### Finding the strain along [1-100] under uniaxial stress that gives Bi (R-3m) a chosen density

The density of Bi (R-3m) depends on the strain along [1-100] under uniaxial stress. We look for the strain along [1-100] under uniaxial stress that gives 10.122 g/cm³, within 0.008 g/cm³. For this we run PBEsol calculations in GPAW. The calculations can be done only at -3, -1.5, 0 and +1.5 %.

A first run at 0 % gives 10.107 g/cm³. So far the result is too low. Since stretching a crystal usually lowers its density, we move to -3 %. The result is 10.186 g/cm³. The target lies between the results at -3 % and 0 %. So the next run is at -1.5 %, between the two. It gives 10.148 g/cm³. Here the target of 10.122 g/cm³ lies between two neighbouring settings, -1.5 % and 0 %. Neither of their results is within the tolerance. Of the two, 0 % comes closest, at 10.107 g/cm³. Interpolating linearly, the target would be met at about -0.5 %.

Every run from this section appears in the following table. The rows follow the order of the runs.

\begin{tabular}{lr}
\hline
strain (\%) & density (g/cm³) \\
\hline
0 & 10.107 \\
-3 & 10.186 \\
-1.5 & 10.148 \\
\hline
\end{tabular}